### Selecting from crystals of three elements by maximum atomic spin moment

Which of these 14 crystals of three elements has a maximum atomic spin moment of 4.32 μB, within 0.10 μB? We calculate the maximum atomic spin moment with PBE+U in VASP, one candidate at a time. Earlier calculations provide the volume per atom for all candidates, listed here.

| candidate | structure | volume per atom (Å³) |
|---|---|---|
| Eu2Mg16Pt7 | Cmmm | 21.29 |
| EuGd2F8 | C2/m | 14.35 |
| Eu2Ni15Mo2 | R-3m | 13.36 |
| Mn3Cr3O8 | P-1 | 11.40 |
| Lu2FeO4 | Cmce | 12.62 |
| MnS2O6 | P2_1/c | 14.98 |
| Gd5Si3C | P6_3/mcm | 23.10 |
| EuMnSi | Pnma | 22.93 |
| Rb5Mn3O6 | I-42d | 21.39 |
| BaCrO3 | P-3m1 | 13.06 |
| RbMn7O12 | Im-3 | 10.64 |
| Fe3PdF8 | P1 | 12.08 |
| NbFeO4 | P-1 | 13.29 |
| V2Mn2O7 | C2/m | 13.31 |

The search is guided by a trend seen in earlier results for crystals of three elements, where a larger volume per atom mostly goes with a larger maximum atomic spin moment. We begin with Lu2FeO4, which gives 3.69 μB. We fell short, so next comes EuGd2F8, whose volume per atom of 14.35 Å³ is larger. Its result is 6.84 μB. Drawing a straight line through the two latest results, we expect the target at a volume per atom of about 12.97 Å³. We take BaCrO3, at 13.06 Å³, and obtain 2.86 μB. The linear estimate gives a volume per atom of about 13.53 Å³. The nearest candidate left is Eu2Ni15Mo2, whose volume per atom is 13.36 Å³, and its result is 6.68 μB. The result is above the target, so the next candidate should have a smaller volume per atom. We take NbFeO4, whose volume per atom is 13.29 Å³, and get 4.29 μB. This crystal is the one we were looking for, since its result lies within the tolerance of the target.